## The band gap of crystals of space group P-3m1 and the search for a target value

This section identifies which of 9 crystals of space group P-3m1 has a band gap of 1.447 eV, within 0.200 eV. We calculated candidates one by one with HSEsol in VASP. The structures used here had been relaxed with PBEsol. The known mean atomic mass of every candidate is listed below.

```
candidate  mean atomic mass (u)
La2O3                     65.16
YGa2InO6                  43.92
Zr3HfW2N6                 75.32
Eu3SO2                    86.66
BaMg2As2                  67.16
LaScO3                    46.37
BaCd2P2                   84.82
CaMg2As2                  47.71
SrMg2As2                  57.21
```

For crystals of space group P-3m1, earlier results show that the band gap is mostly smaller where the mean atomic mass is higher. The search made use of this.

For La2O3, the first candidate, the band gap is 5.284 eV. The value is too high. The next candidate, Eu3SO2, has a higher mean atomic mass of 86.66 u and gives 0.000 eV. A straight line through the last two results points to a mean atomic mass near 80.77 u. The nearest candidate left is BaCd2P2 (84.82 u), and it gives 1.532 eV. The result lies within the tolerance. This crystal is the one sought for a target of 1.447 eV, found after three runs.